Question: which share of N replaced by P gives GaN (wurtzite) a volume per atom of 16.835 Å³, to within 0.400 Å³? Runs with the unnamed code at the PBEsol level settle it. We can run at 0, 16.7, 66.7, 83.3 and 100 % and at no other setting.

At 16.7 %, the starting value is 12.585 Å³.

The value is too low. With only one point, the direction is unclear, so we try 0 %, which gives 11.371 Å³.

The step went astray. At 83.3 %, on the other side, the result is 18.345 Å³.

A straight line through the last two runs reaches the target near 65 %. The nearest available setting, 66.7 %, gives 16.675 Å³.

The result is within tolerance, which ends the search after four runs.

All runs, in the order made:

| share replaced (%) | volume per atom (Å³) |
|---|---|
| 16.7 | 12.585 |
| 0 | 11.371 |
| 83.3 | 18.345 |
| 66.7 | 16.675 |